We now ask at which pressure the volume per atom of AlBN2 (P-62m) reaches 10.64 Å³, to within 0.05 Å³, and we answer this with calculations using rev-vdW-DF2 in Quantum ESPRESSO 7.5. The only settings at which we can run the calculation are 0, 1, 2 and 4 GPa.

We begin at 0 GPa, where the calculation yields 11.18 Å³.

To correct a value that is too high, we use the fact that pressure lowers the volume per atom. It points to 2 GPa as the next setting, for which we find 10.61 Å³.

The result therefore lies close enough to the target of 10.64 Å³, and we stop after two runs.

By interpolation between the runs, we can place the exact value of 10.64 Å³ at roughly 1.89 GPa.